The question addressed was which of 12 crystals of four elements would have a volume per atom of 11.015 Å³ with a tolerance of 0.500 Å³. Calculations with optB88-vdW in SIESTA were performed on one candidate at a time.

The mean atomic mass of each candidate was already known and is listed in the following table.

| candidate | structure | mean atomic mass (u) |
|---|---|---|
| Ni2Bi2Se3S3 | R3 | 87 |
| AlGaInP3 | P3m1 | 51 |
| K2SrSb2O7 | I4/mmm | 43 |
| Au2PTe3I2 | Pm | 133 |
| Ba3TaRhO7 | I4mm | 67 |
| VCu3Se3S | R3m | 64 |
| CaZnCu4O6 | Pmm2 | 38 |
| Sr2TiBiO6 | P4/mmm | 53 |
| LiMgPtSn | F-43m | 86 |
| Zn2GaPN4 | I-4 | 36 |
| Sr2TiNbO6 | P4/mmm | 41 |
| LaYAl2O6 | P-3m1 | 38 |

For crystals of four elements, previous results indicated that the mean atomic mass and the volume per atom mostly rose together, those with a higher mean atomic mass having a larger volume per atom. This informed the selection.

AlGaInP3 was calculated first, and its volume per atom was found to be 23.123 Å³. To lower the result, a candidate with a lower mean atomic mass was selected, namely Zn2GaPN4 (36 u). It gave 10.982 Å³. The crystal was therefore the one sought, and the search concluded.